The aim is to identify, among 10 crystals of space group P4/mmm, a crystal whose maximum zone-centre phonon frequency without LO shift is 202 cm⁻¹ within 5 cm⁻¹. Calculations with EAM in LAMMPS 22 Jul 2025 are performed on one candidate at a time. The volumes per atom of the candidates are known from previous calculations and are given below.

```
candidate,volume per atom (Å³)
FeCo6Pt,11.501
FeCo2Ni,11.202
NiAu2Pd,14.943
NiCu2Ag,13.327
Fe6CoNi,11.598
Co7Pd6Pt,13.124
Fe2Co5Ni,11.215
TiTaW2,16.685
CuPt2W,14.727
PdPt,14.746
```

The choice of candidates rests on earlier findings for crystals of space group P4/mmm, according to which their volumes per atom and maximum zone-centre phonon frequencies without LO shift mostly vary in opposite directions. The initial candidate, NiCu2Ag, gives a value of 236 cm⁻¹. This result is too high, so a crystal with a larger volume per atom is taken next: CuPt2W, whose volume per atom is 14.727 Å³. It gives 200 cm⁻¹. The result matches the target of 202 cm⁻¹, so this crystal is the one sought, found after two runs.